The question is which biaxial strain in the (0001) plane gives Zn2CdS3 (P3m1) a volume per atom of 21.022 Å³, allowing a deviation of 0.070 Å³. I answer it with UPET, at the PET-MAD-S 1.6 level. Only the settings -2.4, -1.2, 0, +1.2 and +2.4 % are open to calculation.

A first calculation at 0 % yields 21.407 Å³.
The value so far is too high. Since stretching a crystal usually gives it more volume, I move to −1.2 %, which gives 21.068 Å³.
This result lies close enough to 21.022 Å³, and the search ends after two runs.